For CdSe (zinc blende), the band gap is to be brought to 0.41 eV, within 0.02 eV, by choice of isotropic strain. Each run is a calculation with PBEsol in the unnamed code. Runs can be carried out at -1.98, -0.3, 0, +1.21, +4.09 and +4.66 % and at no other setting.

First run: 0 %, result 0.48 eV.

Too high, direction unknown. Second run at +4.09 %: 0.25 eV.

A straight line through the last two runs reaches the target at about +1.24 %. The nearest available setting is +1.21 %, which gives 0.41 eV.

This meets the target 0.41 eV within the tolerance. The search ends, having taken three runs.